Target volume per atom for ZrO2 (P4_2/nmc): search over strain along [001] under uniaxial stress

At which strain along [001] under uniaxial stress does the volume per atom of ZrO2 (P4_2/nmc) come to 11.670 Å³, within 0.020 Å³? Calculations with MACE-MPA-0 in MACE 0.3.16 are used to answer this. Runs can be performed at -2.4, -1.2, 0, +1.2 and +2.4 %, and at no other setting.

The first run, at 0 %, gives 11.762 Å³. It is known that stretching a crystal usually gives it more volume. As the value was too high, the search moved to -1.2 %, and the result was 11.657 Å³. This is within the tolerance, and the search was stopped after two runs. Interpolation between the runs gives about -1.05 % as the setting for exactly 11.670 Å³.